Calculations with LAMMPS, using EAM, are employed to determine the biaxial strain in the (11-20) plane at which the density of CoCu2Pt3 (P3m1) equals 16.963 g/cm³ to within 0.030 g/cm³. Calculations are, however, available only at -4.5, -3, -1.5 and 0 %, so the answer must be drawn from these settings alone.

At 0 %, the calculation yields 16.310 g/cm³. It is known that stretching a crystal usually lowers its density. As the result obtained so far is too low, the search moves accordingly to -3 %, where the value is 16.772 g/cm³. On a linear estimate, the target should be met at approximately -4.2 %. The closest setting on offer is -4.5 %, and there the result is 16.967 g/cm³. With the target met to within the tolerance, nothing further is required.